Tuning the density of TiIr3 (Cu3Au type) by share of Ir replaced by Zn

To establish the share of Ir replaced by Zn at which the density of TiIr3 (Cu3Au type) equaled 8.734 g/cm³ to within 0.600 g/cm³, a series of PBEsol calculations was run in VASP. Only the settings 0, 33.3, 66.7, 83.3 and 100 % were available for the calculations.

A first calculation was performed at 100 % and yielded 7.066 g/cm³. Since the opening run at an outermost setting fell short of the target, the search continued on the one remaining side, with 66.7 %, which yielded 10.903 g/cm³. A linear estimate from the last two runs placed the target near 86 %. The run at 83.3 %, the closest available setting, yielded 8.992 g/cm³. The result was accordingly accepted as matching the target of 8.734 g/cm³, and the search was stopped.